### Locating the pressure that gives Ni2CuSn (F-43m) a chosen volume per atom

This brief seeks the pressure that brings the volume per atom of Ni2CuSn (F-43m) to 12.888 Å³ within 0.020 Å³, using PBEsol in SIESTA 5.4.2. The available settings are limited to 0, 2, 4, 6 and 8 GPa.

At 0 GPa, the first result is 13.024 Å³. Current value: too high. As pressure lowers the volume per atom, the search turns to 4 GPa, which returns 12.763 Å³. From the last two runs, a linear estimate places the target at roughly 2.1 GPa. The run at 2 GPa, the nearest setting, yields 12.900 Å³. That is close enough to 12.888 Å³, and the search finishes here.